The electron affinity as a selection criterion for films that contain oxygen

The electron affinity is to be calculated with PBE in Quantum ESPRESSO, one crystal at a time, until one of 13 films that contain oxygen is found with a value of 3.934 eV, within 0.200 eV. For each candidate, the table lists the mean nearest-neighbour distance obtained in earlier calculations.

| candidate | crystal structure | film | mean nearest-neighbour distance (Å) |
|---|---|---|---|
| SiGeO4(100) | P-42_1m | 8.7 Å | 1.7762 |
| MgO(110) | rock salt | 22.5 Å | 2.0958 |
| Li2NbBiO6(11-20) | R-3 | 5.3 Å | 1.9525 |
| HfGeO4(010) | Cmmm | 13.4 Å | 1.9439 |
| SrHfO3(100) | I4/mcm | 5.8 Å | 2.1010 |
| Y2O3(0001) | R-3c | 12.7 Å | 2.1898 |
| YVO4(001) | I4_1/a | 5.7 Å | 1.8130 |
| VPO4(100) | I-4 | 10.5 Å | 1.6043 |
| ZnSnO3(0001) | R-3 | 19.1 Å | 2.0252 |
| GeSnO4(001) | P2_1/c | 7.7 Å | 1.8675 |
| ZnWO4(001) | P2/c | 5.0 Å | 1.8159 |
| LiAlO2(11-20) | R-3m | 7.1 Å | 1.8804 |
| TiVO4(010) | Cmmm | 6.6 Å | 1.8472 |

For films that contain oxygen, earlier results suggest that the mean nearest-neighbour distance and the electron affinity mostly move in opposite directions. Candidates with a larger mean nearest-neighbour distance are therefore expected to have a smaller electron affinity. SrHfO3(100) is calculated first, and its electron affinity is 1.831 eV. The result lies below the target, which points to a smaller mean nearest-neighbour distance. The next candidate is LiAlO2(11-20), with 1.8804 Å, and it gives 2.423 eV. The value is too low, so the search turns to a smaller mean nearest-neighbour distance: SiGeO4(100), at 1.7762 Å, gives 5.469 eV. Joining the last two results by a straight line gives a mean nearest-neighbour distance of roughly 1.8287 Å for the target. The nearest candidate left is ZnWO4(001) (1.8159 Å), and it gives 3.938 eV. This meets the target: ZnWO4(001) gives 3.938 eV. In all, four runs were needed.